We wanted to find the biaxial strain in the (001) plane at which CdSiP2 (I-42d) had a band gap of 1.801 eV, give or take 0.010 eV. For that we ran RS-DDH in VASP 6.6.1. We did not relax the structures in these runs. That had been done beforehand with HSE06. Only the settings -1.5, -0.75, 0, +0.75 and +1.5 % are admissible for the calculations.

Our first try was at 0 %, which came out at 1.937 eV. Since the result was too high and one run said nothing about the direction, the next run went at +1.5 %. It came out at 1.804 eV. That was within the tolerance, so we stopped there.